Finding the biaxial strain in the (001) plane that gives TiTaNbCo9 (P4mm) the wanted in-plane stress

So here's the problem: for TiTaNbCo9 (P4mm), what biaxial strain in the (001) plane gives an in-plane stress of -8.0 GPa, to within 0.7 GPa? We'll work it out with PBE calculations in GPAW 26.7.0. We can only run the calculation at a fixed set of settings, namely -2, -1, +1 and +2 %.

Starting at +1 %, the result is 3.5 GPa.

The value so far is too high. We know that more stretching needs more tensile stress, so the next setting should lie on the side that corrects this. That points to -1 %, which gives -3.8 GPa.

A linear estimate from the last two points puts the target near -2.2 %. So we go to -2 %, the closest available setting, and get -7.9 GPa.

This is close enough to the target of -8.0 GPa, and we can stop.

For reference, here is every run in the order it was made.

```
strain (%)  in-plane stress (GPa)
1                             3.5
-1                           -3.8
-2                           -7.9
```